Question: which of 9 sheets that contain selenium has an electron affinity of 4.717 eV, within 0.030 eV? The electron affinity is calculated for one candidate at a time with PBEsol in GPAW 26.7.0. Before these calculations, all structures were relaxed using PBE.

Earlier calculations give the band gap for every candidate, as listed below.

```
candidate     band gap (eV)
Ge6Sn2Se5S3           1.023
In3Se2S               1.407
Ga3Se2S               1.912
GaSb3Te4Se2           0.559
GeBiSbTe2Se2          0.851
Al3Se2S               1.913
BiSb3Te4Se2           0.609
BiSbTeSe2             0.768
MnBiSbSe4             0.279
```

Among sheets that contain selenium, a larger band gap has mostly gone with a smaller electron affinity in earlier results, and the search uses this as a guide.

Run 1: BiSbTeSe2, with 4.939 eV. That is too high, so a crystal with a larger band gap is next: Ge6Sn2Se5S3, with a band gap of 1.023 eV. It gives 3.793 eV. On a linear estimate, the target corresponds to a band gap of about 0.817 eV. Running GeBiSbTe2Se2, the closest remaining candidate at 0.851 eV, gives 4.734 eV. Since this crystal fits, the search stops after three runs.